Our goal is a crystal with a minimum direct gap of 1.525 eV, allowing 0.030 eV either way. There are 12 crystals that contain tungsten to choose from, and each calculation, done with LDA in Quantum ESPRESSO 7.5, covers one of them. All crystal structures were first relaxed with rev-vdW-DF2, and the calculations were then done on those structures. To guide the choice, we use the mean atomic mass, which is known for all candidates:

```
candidate   structure  mean atomic mass (u)
WMo3S8          P-6m2                    61
W2Te3Se          P3m1                   138
WMoS4           P-6m2                    68
WMo3O12            Pm                    41
W2Mo2Te7Se         Pm                   128
WTeSe            Pnnm                   130
WTeSe          P6_3mc                   130
WMoTe2Se2          Cm                   115
WMoSe4          P-3m1                    99
WMoTe4          P-6m2                   132
WMoSe4          P-6m2                    99
WMo3Te6S2        Imm2                   108
```

To choose the next candidate, we use a trend from earlier results for crystals that contain tungsten: where the mean atomic mass is higher, the minimum direct gap is mostly smaller.

The first candidate is WMo3O12. Its minimum direct gap comes out as 2.225 eV.

That's above the target. Next is WMoSe4 (P-3m1), whose mean atomic mass is higher at 99 u, and it gives 1.269 eV.

Since the result is too low, WMoS4 comes next. Its mean atomic mass of 68 u is lower. The calculation gives 1.509 eV.

The result is close enough, so the search can stop here with this crystal.